Calculations with LDA in GPAW were used to find the pressure that brings the minimum direct gap of ScAlGa2N4 (Pm) to 2.997 eV within 0.010 eV. Atomic positions and cell parameters were taken from earlier relaxations with r2SCAN. Calculations are available only at 0, 2, 4 and 6 GPa.

The initial calculation at 0 GPa yields 2.851 eV. An end setting was used first and its value is too low. Only one side is left to search, and 2 GPa comes next, with 2.927 eV. Drawing a straight line through the last two points places the target at about 3.8 GPa. The run at 4 GPa, the nearest available setting, gives 2.999 eV. The result agrees with the target of 2.997 eV within the tolerance, so no further runs were made.

The following table lists all runs in chronological order.

```
pressure (GPa)	minimum direct gap (eV)
0	2.851
2	2.927
4	2.999
```